The question here is which biaxial strain in the (0001) plane brings the mean nearest-neighbour distance of Bi3TeSe2 (P-3m1) to 2.9818 Å, within 0.0020 Å. We answer it with PBE+D3(BJ) calculations in GPAW 26.7.0. The possible settings are -3, -1.5, 0, +1.5 and +3 %. Runs at other values are not an option.

A first calculation at 0 % yields 2.9698 Å. Physics gives a clear hint here, since stretching a crystal usually moves its atoms apart. As the value so far is too low, the next step is +3 %, which yields 2.9951 Å.

A straight line through the last two runs reaches the target at about +1.4 %. The nearest available setting is +1.5 %, which gives 2.9822 Å. That is close enough, and the search ends.

Here is the full list of runs, set out in the order in which they were made.

| strain (%) | mean nearest-neighbour distance (Å) |
|---|---|
| 0 | 2.9698 |
| 3 | 2.9951 |
| 1.5 | 2.9822 |